Among 16 crystals of four elements, we look for one with a mean nearest-neighbour distance of 2.642 Å ± 0.030 Å. Candidates are calculated one by one with PBE+D3(BJ) in VASP. The candidates and their known mean atomic masses:

```
candidate          mean atomic mass (u)
TaPtTe2Se2 (Pm)                   131.5
AlGaBAs3 (P6_3mc)                  55.4
ZnCdNCl (P3m1)                     56.8
TaNbSeS3 (P3m1)                    74.8
Sc2Sb2Te3Se3 (Cm)                  95.3
Ta2W2Se3S5 (P3m1)                  93.9
InAgNF (R3m)                       63.9
CaPbPI (Pmm2)                     101.3
InB3PN3 (Pmm2)                     27.5
TaW2MoSe8 (Pmm2)                  106.4
LaVBr2N2 (Pmm2)                    62.9
SrSbSe2F (P4/nmm)                  77.3
W2Mo2Se3S5 (P3m1)                  79.7
GaIn2As2N (I-4m2)                  77.2
SbAsS2I2 (P2_1/m)                  85.8
MnZnAsCl (Cm)                      57.7
```

The choice follows a trend from earlier results for crystals of four elements: where the mean atomic mass is higher, the mean nearest-neighbour distance is mostly larger as well. The search starts with InAgNF, which yields 2.339 Å. This is too low, so the next candidate has a higher mean atomic mass: Ta2W2Se3S5, at 93.9 u. It gives 2.479 Å. The last two results, joined by a straight line, point to a mean atomic mass of roughly 128.8 u. Among those left, TaPtTe2Se2 is closest at 131.5 u, and its result is 2.631 Å. That matches the target of 2.642 Å, and the search among the crystals stops here.